### Searching crystals of four elements for a given effective electron mass

Which crystal, of 13 crystals of four elements, reaches an effective electron mass of 0.23 mₑ, within 0.02 mₑ? Candidates are calculated singly with PBE in CP2K.

Known values of the band gap, from earlier calculations:

```
candidate,structure,band gap (eV)
K2PH4N,Pm,2.1
Ba2SrZr3O9,Pmm2,3.1
Li4Zn4As3P,P-43m,0.7
Mg3Sn3Se2S4,P2/c,0.8
AgPbOF,P4/nmm,1.0
AlBSbAs,R3m,0.8
La4PClO4,C2/m,0.8
ZrTiPb2O6,Fm-3m,2.3
Tl2SnPbI6,P4/mmm,0.8
CaMgSO,Pmmm,0.5
BaSrZr2O6,Pmm2,3.2
SrCaSn2O6,Fm-3m,0.9
ZrHfTi2O8,P2/m,1.5
```

Earlier results for crystals of four elements show that those with a larger band gap mostly have a larger effective electron mass. This guides the choice of candidate.

For Ba2SrZr3O9, the first candidate, the effective electron mass comes out as 0.50 mₑ. The last result is too high. A smaller band gap points to K2PH4N (2.1 eV), which gives 0.44 mₑ. The result exceeds the target, so a crystal with a smaller band gap follows. ZrHfTi2O8, with 1.5 eV, gives 1.03 mₑ. The result of ZrHfTi2O8 is further from the target, not closer. So more than the band gap is at work. The search goes on. Since the value is too high, CaMgSO is tried next for its smaller band gap of 0.5 eV. It gives 0.24 mₑ. This is the crystal that was looked for, so the search ends.